I ran r2SCAN in VASP 6.6.1 to find the biaxial strain in the (001) plane at which Si3Ge4Sn3 (Cm) reaches a volume per atom of 24.075 Å³. The tolerance was 0.050 Å³. Any run would have to use one of -3, -2, -1 and 0 %.

At -2 %, the first result is 24.397 Å³.
Right now the value is too high. Since stretching a crystal usually gives it more volume, I moved to -3 %. The value there is 24.095 Å³.
This one is within the tolerance. The search is finished.